The search covers 10 crystals that contain europium, looking for a maximum atomic spin moment of 6.81 μB within 0.01 μB, and each candidate is calculated individually with PBE+U in VASP. For each candidate, the volume per atom is known from previous calculations and is shown below.

```
candidate	structure	volume per atom (Å³)
EuAlInO4	C2	16.6
Eu3Ag2Pd4Sb5	Pmmn	24.0
Eu3Ni2Si	Fd-3m	22.4
Eu2MgHg2	P4/mbm	31.1
EuCu3Si7	R-3c	15.8
EuCr4Al8	I4/mmm	15.9
EuNi4Si2	Pnma	14.2
Eu2RuRe3	P6_3/mmc	19.3
EuZn12Co	Fm-3c	16.2
Eu2CdAs2	Cmc2_1	28.7
```

In earlier results for crystals that contain europium, those with a larger volume per atom have mostly had a larger maximum atomic spin moment as well, and this guides the choice here.

For the first candidate, EuNi4Si2, the calculated maximum atomic spin moment is 6.66 μB.

That is too low, so the next candidate should have a volume per atom that is larger: Eu2CdAs2, with 28.7 Å³. It gives 6.74 μB.

As the result lies below the target, the search continues with Eu2MgHg2, where the volume per atom is larger at 31.1 Å³, and obtains 6.81 μB.

That matches the target of 6.81 μB, and the search ends after three runs.